Objective: find the biaxial strain in the (0001) plane at which the volume per atom of Na3Sb (P6_3/mmc) reaches 28.3 Å³ within 0.1 Å³. Each run is a PBEsol calculation in VASP 6.6.1. Runs are available only at the following settings: -2, -1, 0, +1 and +2 %.

At 0 %, the calculated value is 28.7 Å³. As stretching a crystal usually gives it more volume, a value that is too high indicates on which side to continue. The next run uses −2 % and yields 27.7 Å³. A straight line through the two most recent results crosses the target at approximately −0.8 %. Calculated at −1 %: 28.2 Å³. This is within the tolerance, and the search ends.